# Screening crystals of three elements for a target mean nearest-neighbour distance

Search among 16 crystals of three elements for a mean nearest-neighbour distance of 2.971 Å, tolerance 0.050 Å. Method: rev-vdW-DF2 in VASP, one candidate per run. The mean atomic mass of each candidate is already known:

```
candidate  structure  mean atomic mass (u)
Si4TeS7           P1                    39
ScNbO4         P-4m2                    34
CoNiI4          C2/m                   104
Sb6Te7Se2       C2/m                   119
WMoO6             Pm                    47
Bi4Te3Se3       C2/m                   146
ZrSeS            R3m                    67
CdSnO2          Imma                    66
Sn2SeS        Pmc2_1                    87
AlAuH4          Cmmm                    38
GeSn2C2         Imm2                    67
SnPbF4        P4/nmm                    67
Ga2TeS2       I4_1md                    66
NiPdSi2       Pmc2_1                    55
PdMoSe4         P2/m                    86
Pt4Se7S           Pm                   114
```

In earlier results for crystals of three elements, mean atomic mass and mean nearest-neighbour distance mostly rise together. A higher mean atomic mass points to a larger mean nearest-neighbour distance. The next candidate is picked on that basis.

1. The first run is on PdMoSe4. It gives 2.535 Å.
2. The result is below target. We move to a higher mean atomic mass and pick Sb6Te7Se2 (119 u). Result: 2.950 Å.

The target was 2.971 Å. This crystal meets it, so the search stops.